**Selecting from nitrogen-doped crystals by maximum gap near the Fermi level**

Among 11 nitrogen-doped crystals, one with a maximum gap near the Fermi level of 0.5 eV (tolerance 0.1 eV) is sought. Each candidate is calculated separately, PBEsol in the unnamed code.

The table lists the change in volume per atom of each candidate, taken from earlier calculations.

```
candidate  crystal structure                                                                defect  change in volume (%)
La2Si2O7              P2_1/m                                             N-doped, cell of 44 atoms                 0.894
ZnO                 wurtzite                                             N-doped, cell of 36 atoms                -0.107
CaCO3                   R-3c                                             N-doped, cell of 40 atoms                 0.591
Si3GeO8                 Cmmm                                             N-doped, cell of 48 atoms                 0.406
Al2AsP                  P3m1                                             N-doped, cell of 48 atoms                -2.574
VAg3O4                  C2/c                                             N-doped, cell of 32 atoms                -0.797
La2O3                   C2/m  N-doped, −4.5% biaxial strain in the (11-20) plane, cell of 25 atoms                 0.727
ScInCu2O4               C2/m   N-doped, −0.75% biaxial strain in the (001) plane, cell of 32 atoms                 0.200
VTlO3                   Pbcm                                             N-doped, cell of 40 atoms                -0.404
MgO                rock salt                                             N-doped, cell of 32 atoms                 0.967
SiGeO4                  P2_1                                             N-doped, cell of 24 atoms                 0.610
```

For nitrogen-doped crystals, earlier results link change in volume per atom and maximum gap near the Fermi level: where the change in volume per atom is larger, the maximum gap near the Fermi level is mostly larger as well. This sets the order of the search.

1. N-doped La2Si2O7 is calculated first and gives 3.6 eV.
2. Too high. N-doped VAg3O4, whose change in volume per atom is -0.797 %, is smaller in change in volume per atom and gives 0.8 eV.
3. The result is too high. Moving to a smaller change in volume per atom, N-doped Al2AsP at -2.574 % gives 0.5 eV.

That is within the tolerance around the target of 0.5 eV, so this crystal is the answer. The search took three runs.